# ZnSe (wurtzite): electron affinity against thickness of a film with (10-10) faces

Task: find the thickness of a film with (10-10) faces at which the electron affinity of ZnSe (wurtzite) reaches 4.053 eV, within 0.030 eV. Calculations with PBE in GPAW. Runs are available only at 3.5, 7, 10.5 and 14 Å.

Initial setting 3.5 Å, result 3.532 eV.

Result of the first run is below the target. That run already sat at the limit of the range, so the search can only move one way. 10.5 Å gives 4.041 eV.

This is within the tolerance around the target of 4.053 eV, so the search ends here after two runs.